**Screening crystals of space group R3m for a target value of elastic constant C33**

Among 9 crystals of space group R3m, we look for one whose elastic constant C33 comes to 79.4 GPa within 2.0 GPa, calculating the elastic constant C33 with PET-OMAD-S in UPET 0.3.1 for one candidate after another.

For each of the candidates, the mean nearest-neighbour distance has been determined in previous calculations. The values are as follows.

| candidate | mean nearest-neighbour distance (Å) |
|---|---|
| CsGeBr3 | 2.85 |
| GaInP2 | 2.40 |
| Ga2In2Bi2SbAs | 2.69 |
| Ga4InAs5 | 2.47 |
| MgHgS2 | 2.47 |
| Zn2Hg3Te3Se2 | 2.62 |
| B5As2PN2 | 1.75 |
| Zn2CdHgTe4 | 2.69 |
| ScAlSb2 | 2.70 |

Earlier results for crystals of space group R3m show that those with a larger mean nearest-neighbour distance mostly have a lower elastic constant C33. This guides the choice among the candidates.

For the first candidate, GaInP2, the elastic constant C33 is found to be 137.5 GPa. Being too high, this points towards a larger mean nearest-neighbour distance. The candidate Ga4InAs5, with a mean nearest-neighbour distance of 2.47 Å, gives 122.6 GPa. The value is above the target, and the next candidate is therefore Ga2In2Bi2SbAs, whose mean nearest-neighbour distance of 2.69 Å is larger. Its result is 79.0 GPa. With this value inside the tolerance, the crystal in question has been found.